Searching over pressure for a target effective electron mass in YCl3 (P6_3/m)

I looked for the pressure at which YCl3 (P6_3/m) has an effective electron mass of 0.922 mₑ, allowing 0.010 mₑ either way, and used PBEsol in VASP 6.6.1 for every run. Runs can be done at 0, 1, 2 and 3 GPa and at no other setting.

My first run was at 1 GPa. It gave 1.060 mₑ. The result lies above the target, but one run says nothing about the direction, so I added a run at 2 GPa. That gave 0.984 mₑ. A straight line through the last two runs reaches the target at about 2.8 GPa. The nearest setting available is 3 GPa, and it gave 0.924 mₑ. Since this lies within the tolerance, no further runs were needed. The search took three runs in total.